### Target mean nearest-neighbour distance for Zr3TiO8 (Amm2): a search over pressure

This workflow looks for the pressure that brings the mean nearest-neighbour distance of Zr3TiO8 (Amm2) to 2.030 Å, allowing a deviation of 0.001 Å, and answers the question with SevenNet-0 calculations in SevenNet 0.13.0. No runs can be made between the listed settings, which are 0, 4, 8 and 12 GPa.

At 0 GPa, the starting point, the result is 2.022 Å.

With the starting setting at the edge of what is available and its result below the target, the search can only proceed in one direction. It moves to 8 GPa, where the calculation returns 2.030 Å.

The value is close enough to the target, and the workflow ends the search at this point.